Using MACE-MPA-0 in MACE, runs at several settings of biaxial strain in the (0001) plane are made until the strain normal to the plane of CdTiO3 (R-3) lies within 0.200 % of 2.035 %. The setting must be one of -2, -1, +1 and +2 %, as no other runs are possible.

Run one is made at -1 % and gives 0.942 %. Known from physics: a crystal that is stretched in a plane usually gets thinner across it. With the current value too low, the search moves to -2 % and obtains 1.925 %. This is within the tolerance, so the search ends here.